## A target shear modulus among crystals of three elements

Target: a shear modulus of 41.85 GPa, within 4.00 GPa, among 11 crystals of three elements. Candidates are computed in turn with PET-OMAD-S in UPET 0.3.1. From earlier calculations, the candidates have the following mean nearest-neighbour distances:

| candidate | structure | mean nearest-neighbour distance (Å) |
|---|---|---|
| TaNbC2 | Pmm2 | 2.251 |
| TaNbN2 | P2/m | 2.155 |
| HfAlPd2 | P4/mmm | 2.680 |
| Sc5GaN6 | P-6m2 | 2.110 |
| Li2GaPb | P4/mmm | 2.886 |
| LaSn2Pb | P4/mmm | 3.381 |
| Cu3Ag2Pt | Cm | 2.599 |
| Ca4SiBr4 | P-43m | 2.902 |
| ZrHfSi4 | F222 | 2.646 |
| ZrTiSi | Cmcm | 2.628 |
| HfIn3N4 | Pm-3m | 2.320 |

The choice is guided by earlier results for crystals of three elements: a larger mean nearest-neighbour distance has mostly come with a lower shear modulus.

The first candidate, Li2GaPb, gives 17.16 GPa.

To go up, the next choice is ZrHfSi4, whose mean nearest-neighbour distance of 2.646 Å is smaller. It gives 81.42 GPa.

To come down, the next choice is HfAlPd2, whose mean nearest-neighbour distance of 2.680 Å is larger. It gives 42.98 GPa.

This is the crystal that was wanted, and the search ends.